Here 16 single layers are searched for an in-plane Young's modulus of 55 N/m, within 4 N/m. WC runs in SIESTA take them one after another.

Candidates and their mean nearest-neighbour distance, from earlier calculations:

\begin{tabular}{lr}
\hline
candidate & mean nearest-neighbour distance (Å) \\
\hline
NbS2 & 2.47 \\
CdCl2 & 2.64 \\
WSeS & 2.46 \\
BSb & 2.16 \\
ReSeS & 2.45 \\
GeSe & 2.55 \\
MoTeSe & 2.62 \\
GeSe2 & 2.59 \\
MoSeS & 2.46 \\
BiSbTeSe2 & 2.92 \\
TaSe2 & 2.60 \\
MnCl2 & 2.52 \\
VS2 & 2.35 \\
GeSnSe4 & 2.63 \\
WTeSe & 2.62 \\
BN & 1.46 \\
\hline
\end{tabular}

For single layers, a larger mean nearest-neighbour distance has mostly come with a lower in-plane Young's modulus in earlier results, and the choice uses this.

Starting with WTeSe gives 108 N/m. To bring the value down, the next candidate has a larger mean nearest-neighbour distance: CdCl2 (2.64 Å). It returns 28 N/m. Below target, so GeSnSe4 is chosen for its smaller mean nearest-neighbour distance of 2.63 Å. It yields 64 N/m. The search ends without a match. Judging by the results so far and the rule behind the search, the wanted crystal should have a mean nearest-neighbour distance between 2.63 Å and 2.64 Å. None of the untried candidates falls in that range. The closest result was that of GeSnSe4, at 64 N/m.